**Finding a crystal with a given formation energy among crystals that contain aluminium**

I wanted to find which of 12 crystals that contain aluminium has a formation energy of -2.92 eV/atom, within 0.10 eV/atom, calculating the formation energy for one candidate at a time with r2SCAN+rVV10 in the unnamed code. From earlier calculations I already have the volume per atom for every candidate, as shown in the following table.

| candidate | structure | volume per atom (Å³) |
|---|---|---|
| Al8Te2Se3S3 | P3m1 | 25.20 |
| RbKAl2H8 | Cmmm | 11.84 |
| LaAl2GaO6 | R3 | 10.34 |
| Al2In4As5P | P3m1 | 25.80 |
| CaHfAl2O6 | P4/mmm | 9.61 |
| MgHfAl2O6 | P4/mmm | 9.39 |
| Al3Co4Si | R3 | 11.36 |
| AlGa4In3Sb8 | Pm | 30.76 |
| Al3CoNiCu | Cmcm | 12.09 |
| YAl3O6 | R3 | 9.53 |
| SrHfAl2O6 | P4/mmm | 9.89 |
| AlRh2Mo | P4/mmm | 13.75 |

Earlier results for crystals that contain aluminium link the two properties: a larger volume per atom mostly means a higher formation energy. I pick the candidate accordingly.

I started with Al8Te2Se3S3 and obtained -0.77 eV/atom.

Since the value exceeds the target, I took AlRh2Mo, whose volume per atom is smaller at 13.75 Å³. The result was -0.65 eV/atom.

Against the rule of thumb, AlRh2Mo moved away from the target. Since the volume per atom does not decide everything, I carried on. To bring the value down, I picked MgHfAl2O6, with a smaller volume per atom (9.39 Å³), and got -2.97 eV/atom.

With this result inside the tolerance, I have found the crystal, after three runs.